We determine the pressure for which the lattice parameter c of Ga2InP3 (Imm2) equals 5.509 Å within 0.008 Å, and we do so by running PET-OMAD-S calculations in UPET. Only the settings 0, 2, 4 and 8 GPa are open to us for calculations.

The search starts at 0 GPa, where the result is 5.596 Å.

The current value is too high, and pressure usually shortens the lattice parameters. The next setting is therefore 4 GPa. It returns 5.508 Å. This meets the target of 5.509 Å within the tolerance, and the search finishes after two runs.